### Determination of the strain along [001] under uniaxial stress that gave Zn5Te4Se (Cm) the wanted band gap

For Zn5Te4Se (Cm), the strain along [001] under uniaxial stress was sought at which the band gap equalled 2.15 eV to within 0.01 eV. All runs used G0W0@r2SCAN in VASP. Structural relaxation had been done separately, with r2SCAN. The calculations could be set up at 0, +1, +2 and +3 % and at no other settings.

Run one was done at 0 % and gave 2.34 eV. Since the first run was already at the limit of the range and gave too high a value, the remaining settings all lay in one direction. +1 % was selected next. Result: 2.29 eV. A straight line through the last two runs reached the target at about +3.8 %. The nearest available setting was +3 %, which gave 2.15 eV. The result met the target of 2.15 eV within the tolerance, so no further runs were made.